This search seeks the biaxial strain in the (0001) plane for which GaInAs2 (R3m) has a volume per atom of 26.312 Å³, with a tolerance of 0.070 Å³. Each run is a PBEsol calculation performed in VASP. Calculations are available only at the following settings: -1.2, 0, +1.2 and +2.4 %.

Starting at 0 %, one obtains 25.452 Å³. So far the value is too low. It is known that stretching a crystal usually gives it more volume. The search therefore moves to +2.4 %, and the result is 26.343 Å³. With this result inside the tolerance, the search is complete after two runs. Exactly 26.312 Å³ would, by interpolation between the runs, correspond to a setting of about +2.32 %.